Adjustment of the volume per atom of TiGeO4 (Cmmm) through the biaxial strain in the (010) plane

The biaxial strain in the (010) plane at which the volume per atom of TiGeO4 (Cmmm) reaches 9.858 Å³, within 0.010 Å³, is determined from calculations with rigid-ion Morse in LAMMPS 22 Jul 2025. The set of settings for which runs are possible is limited to -0.5, 0, +0.5 and +1 %.

The initial run is performed at 0 % and gives 9.925 Å³. Because stretching a crystal usually gives it more volume, and the current value is too high, the search was moved to −0.5 %. There, 9.853 Å³ was obtained. Since the deviation from 9.858 Å³ is within the tolerance, this setting was accepted and the search was terminated after two runs.